The share of In replaced by Sc at which AlInTe2S (single layer) reaches a given density of states near the Fermi level

For AlInTe2S (single layer), which share of In replaced by Sc gives a density of states near the Fermi level of 0.242 states/eV per atom, within 0.010 states/eV per atom? Each run is a PBE calculation in GPAW. Runs can be made only at 0, 33.3, 66.7 and 100 %. Settings in between cannot be run.

A first calculation at 0 % yields 0.298 states/eV per atom. The first run used a setting at one end of the range. Its result was too high. Only settings on one side remain. The next run uses 33.3 % and gives 0.279 states/eV per atom. Draw a straight line through the last two results. It meets the target at roughly 98 %. Next run: 100 %, giving 0.209 states/eV per atom. The last two runs define a straight line. It hits the target near 69 %. The run at 66.7 %, the nearest setting, gives 0.210 states/eV per atom. The search ends without a match. The target 0.242 states/eV per atom falls between the results for 33.3 % and 66.7 %, two neighbouring settings. Neither lies within the tolerance. 66.7 % comes closest, at 0.210 states/eV per atom. Linear interpolation puts the target near 51 %.